## ZrSi (Pnma): biaxial strain in the (010) plane required for a target density

For ZrSi (Pnma), the biaxial strain in the (010) plane giving a density of 5.73 g/cm³ within 0.01 g/cm³ is located with PET-OMAD-S calculations in UPET. The accessible settings are limited to -1.5, -0.75, 0, +0.75 and +1.5 %.

At -1.5 %, the first run yields 5.84 g/cm³. The value so far is too high. Since stretching a crystal usually lowers its density, the next setting is -0.75 %, which gives 5.79 g/cm³.

A linear estimate from the last two runs puts the target at about +0.15 %. The nearest setting available is 0 %, which gives 5.73 g/cm³. This is within tolerance of the target, and the search ends.